There are 11 crystals that contain manganese to choose from, and the aim is a basal-plane product of resistivity and mean free path of 11.1 ×10⁻¹⁶ Ω m², within 0.3 ×10⁻¹⁶ Ω m². Each candidate's basal-plane product of resistivity and mean free path is computed separately at the PBEsol level in VASP 6.6.1.

Previous calculations provide the Fermi velocity for all of the candidates. These values are given below.

| candidate | structure | mean Fermi velocity (×10⁵ m/s) |
|---|---|---|
| MnFeCoNi | P3m1 | 2.497 |
| MnPt | P4/mmm | 4.972 |
| MnCo3 | P4/mmm | 1.997 |
| MnAu2 | I4/mmm | 8.044 |
| MnAl | P4/mmm | 4.579 |
| MnNiPt | P3m1 | 3.031 |
| MnCoNiPd | P4mm | 2.501 |
| MnFeNiPd | P3m1 | 2.679 |
| MnS | rock salt | 5.741 |
| MnCoPdPt | P4mm | 3.090 |
| MnFeNi | P3m1 | 2.797 |

Among crystals that contain manganese, a higher Fermi velocity has generally gone together with a larger basal-plane product of resistivity and mean free path in earlier results. The search makes use of this. The calculation for MnFeNiPd, the first candidate, yields 4.9 ×10⁻¹⁶ Ω m². As the result falls short of the target, the next candidate should have a higher Fermi velocity. MnS, with 5.741 ×10⁵ m/s, yields 7.9 ×10⁻¹⁶ Ω m². Being too low, the result points towards a higher Fermi velocity. The choice falls on MnAu2 (8.044 ×10⁵ m/s), which gives 10.9 ×10⁻¹⁶ Ω m². The target of 11.1 ×10⁻¹⁶ Ω m² is matched to within the tolerance, and the search among the crystals stops here.